## TaVMoSi6 (P2): finding the biaxial strain in the (001) plane for a given mean nearest-neighbour distance

For TaVMoSi6 (P2), which biaxial strain in the (001) plane gives a mean nearest-neighbour distance of 2.4855 Å, within 0.0050 Å? Each run is a PBE calculation in SIESTA. The set of possible settings is fixed. It consists of -2.4, -1.2, 0, +1.2 and +2.4 %.

First run: +1.2 %, giving 2.5504 Å. Because stretching a crystal usually moves its atoms apart and the current value is too high, the next setting to try is −1.2 %. This yields 2.4990 Å. Not far enough yet. Continuing in the same direction, the run at −2.4 % gives 2.4735 Å. No setting reaches 2.4855 Å within the tolerance. The two neighbouring settings −2.4 % and −1.2 % give results on either side of it. Of these, −2.4 % is closer, with 2.4735 Å. Drawing a straight line between the results gives roughly −1.8 %.